Here the biaxial strain in the (0001) plane is varied until the density of Ba3Si6N4O9 (P3) comes to 4.121 g/cm³, allowing 0.010 g/cm³ either way. Each run is a SevenNet-l3i5 calculation in SevenNet. Of all the settings one might want, only -3, -1.5, 0, +1.5 and +3 % can actually be computed.

A first run at 0 % comes out at 4.045 g/cm³.

So far the result is too low, and because stretching a crystal usually lowers its density, the search moves to −3 %. That run gives 4.185 g/cm³.

From a straight line through the two most recent results, the target should be at about −1.6 %. The run at −1.5 %, as close as possible to that, gives 4.118 g/cm³.

That counts as a match for the target, and the search is finished after three runs.

The full list of runs, in the order they were carried out, is below.

| strain (%) | density (g/cm³) |
|---|---|
| 0 | 4.045 |
| −3 | 4.185 |
| −1.5 | 4.118 |